**Targeting a given effective hole mass within crystals that contain sulfur**

The search covers 11 crystals that contain sulfur, with the aim of finding an effective hole mass of 0.89 mₑ (tolerance 0.03 mₑ). Candidates were calculated one after another with LDA in GPAW. The structures used in these calculations had previously been relaxed with rev-vdW-DF2.

The table below lists the minimum direct gap of each candidate as known from earlier calculations.

\begin{tabular}{lr}
\hline
candidate & minimum direct gap (eV) \\
\hline
WMo3S8 (P-6m2) & 1.52 \\
Ge8Te2Se5S (Pm) & 0.59 \\
GeSnS2 (Cmc2\_1) & 0.90 \\
W4Se7S (P3m1) & 1.04 \\
MnSbS3 (C2/m) & 0.52 \\
ZrS2 (CdI2 type) & 1.29 \\
Ge3PbSe3S (Pm) & 0.75 \\
Sn8Te2Se3S3 (Pm) & 0.44 \\
Sn2SbS2I3 (Cmc2\_1) & 0.51 \\
Sn2S3 (Pnma) & 0.49 \\
SiPbS2F2 (Pmn2\_1) & 2.08 \\
\hline
\end{tabular}

Earlier results for crystals that contain sulfur show that those with a larger minimum direct gap mostly have a larger effective hole mass. This trend guided the choice of candidates.

First, ZrS2 was calculated. The result is 0.75 mₑ. To raise the result, a candidate with a larger minimum direct gap was selected: WMo3S8, with 1.52 eV. It gives 0.78 mₑ. This is below the target, so a crystal with a larger minimum direct gap was chosen next: SiPbS2F2, whose minimum direct gap is 2.08 eV. It gives 1.35 mₑ. The search ended without a match. From the results obtained and the selection rule, the target crystal is expected to have a minimum direct gap between 1.52 eV and 2.08 eV, but none of the untried candidates falls in this interval. The closest value was obtained for WMo3S8, at 0.78 mₑ.